How the share of Pt replaced by Pd was adjusted to set the Poisson's ratio of PtS (P4_2/mmc)

We searched for the share of Pt replaced by Pd at which PtS (P4_2/mmc) had a Poisson's ratio of 0.3773, allowing a deviation of 0.0020. All runs used PET-OMat-S in UPET. We could only run calculations at 0, 25, 50, 75 and 100 %, so we limited the search to these settings.

At 75 %, the first calculation gave 0.3887. We were above the target and did not yet know the direction, so we tested 25 %. The result was 0.3684. A linear estimate from the last two runs put the target near 47 %. We used 50 %, the closest setting we could take, and obtained 0.3775. Since this was close enough to the target of 0.3773, no further runs were needed.